# On locating a prescribed formation energy among crystals of space group F-43m

Among 13 crystals of space group F-43m, a crystal is sought whose formation energy is -0.554 eV/atom, to within 0.100 eV/atom. For this purpose the formation energy is calculated candidate by candidate with PBEsol using Quantum ESPRESSO 7.5.

The table below lists the mean nearest-neighbour distance of the candidates, as obtained in earlier calculations.

```json
[
  {"candidate": "Cu2AgSn", "mean nearest-neighbour distance (Å)": 2.717},
  {"candidate": "TiCo4Mo", "mean nearest-neighbour distance (Å)": 2.436},
  {"candidate": "SrCaScIrO6", "mean nearest-neighbour distance (Å)": 2.115},
  {"candidate": "MgHfTiPbO6", "mean nearest-neighbour distance (Å)": 2.115},
  {"candidate": "SiGe5N8", "mean nearest-neighbour distance (Å)": 1.884},
  {"candidate": "FeCoNi2", "mean nearest-neighbour distance (Å)": 2.403},
  {"candidate": "Li5AsO", "mean nearest-neighbour distance (Å)": 2.069},
  {"candidate": "BeMoO4", "mean nearest-neighbour distance (Å)": 1.639},
  {"candidate": "Al4FeHgSe8", "mean nearest-neighbour distance (Å)": 2.506},
  {"candidate": "Cu2AuSn", "mean nearest-neighbour distance (Å)": 2.729},
  {"candidate": "CsCaHfNbO6", "mean nearest-neighbour distance (Å)": 2.185},
  {"candidate": "NaNbSnBiO6", "mean nearest-neighbour distance (Å)": 2.179},
  {"candidate": "Al4CoCuO8", "mean nearest-neighbour distance (Å)": 1.916}
]
```

The selection makes use of the observation, from earlier results for crystals of space group F-43m, that a larger mean nearest-neighbour distance is mostly accompanied by a higher formation energy.

The calculation is first performed for MgHfTiPbO6, yielding a formation energy of -2.547 eV/atom. Since the value falls short of the target, a candidate with a larger mean nearest-neighbour distance is chosen, namely Cu2AgSn (2.717 Å). The calculation yields 0.111 eV/atom. A straight line through the last two points meets the target at a mean nearest-neighbour distance of about 2.566 Å. The candidate nearest to this among those left is Al4FeHgSe8 (2.506 Å), which gives -0.617 eV/atom. The target of -0.554 eV/atom is met within the tolerance, and the search among the crystals ends here.